# Screening crystals of two elements by minimum direct gap

Target: a minimum direct gap of 7.4 eV, within 0.2 eV. Candidates: 14 crystals of two elements. Each is calculated in turn with HSE06@PBE, using GPAW. The geometries come from a prior relaxation with PBE. The table lists the known mean atomic mass of each candidate.

```
candidate           mean atomic mass (u)
BeSe (zinc blende)                    44
CsI (rock salt)                      130
Ta2O5 (Pbam)                          63
Nb2O5 (C2/c)                          38
HfO2 (I4_1/amd)                       70
SrTe (rock salt)                     108
SiO2 (C222_1)                         20
AlAs (zinc blende)                    51
Ag2S (Cmcm)                           83
GeO2 (Pna2_1)                         35
SiO2 (P2_13)                          20
Y2O3 (P6/mmm)                         45
CsCl (CsCl type)                      84
Bi2Se3 (Pnma)                        131
```

For crystals of two elements, a higher mean atomic mass has mostly gone with a smaller minimum direct gap in earlier results, and the choice follows this.

Starting with Ta2O5, the calculation gives 4.8 eV. The result is below the target. A lower mean atomic mass is needed, so SiO2 (C222_1) (20 u) comes next and gives 7.4 eV. The search is over: this is the crystal sought. Total: two runs.